Crystals of space group Fm-3m that contain hydrogen: search by band gap

The goal is a band gap of 1.817 eV, within 0.100 eV, among 10 crystals of space group Fm-3m that contain hydrogen. We calculate candidates one by one with PBEsol in Quantum ESPRESSO. The following table gives the mean nearest-neighbour distance of the candidates, taken from earlier calculations.

| candidate | mean nearest-neighbour distance (Å) |
|---|---|
| Sr2OsH6 | 1.936 |
| Na2PtH6 | 1.849 |
| LaH3 | 2.383 |
| Mg2FeH6 | 1.704 |
| Ca2RuH6 | 1.886 |
| Mg2OsH6 | 1.835 |
| Cs2MnTlH6 | 2.092 |
| Ca2FeH6 | 1.779 |
| Ba2RuH6 | 1.966 |
| Mg2CdH6 | 2.061 |

We choose candidates using a trend from earlier results for crystals of space group Fm-3m that contain hydrogen: where the mean nearest-neighbour distance is larger, the band gap is mostly smaller.

First comes LaH3, with a result of 0.000 eV.

The value falls short, and Cs2MnTlH6 (mean nearest-neighbour distance 2.092 Å, which is smaller) comes next, giving 0.000 eV.

Since the value is too low, we try Mg2OsH6, which has a smaller mean nearest-neighbour distance (1.835 Å). It gives 3.239 eV.

A straight line through the last two results puts the target at a mean nearest-neighbour distance of about 1.948 Å. Of the crystals left, Sr2OsH6 comes nearest, with 1.936 Å. It gives 2.343 eV.

Fitting a straight line to the last two results gives about 1.995 Å for the mean nearest-neighbour distance. The closest candidate left is Ba2RuH6 (1.966 Å), which yields 1.767 eV.

The search therefore ends with this crystal as the one we are looking for.